# Tuning the in-plane stress of CoNiSi4 (C2/m) by biaxial strain in the (001) plane

Looking for the biaxial strain in the (001) plane that gives CoNiSi4 (C2/m) an in-plane stress of 4.0 GPa (within 0.4 GPa). Using PBEsol in VASP 6.6.1. We can compute at -1.5, -0.75, +0.75 and +1.5 % and at no other settings.

Run 1, at +0.75 %, gives 2.0 GPa.

So far the value is too low. We know that more stretching needs more tensile stress. That points to +1.5 %, which gives 3.8 GPa. That is within the tolerance. We stop here.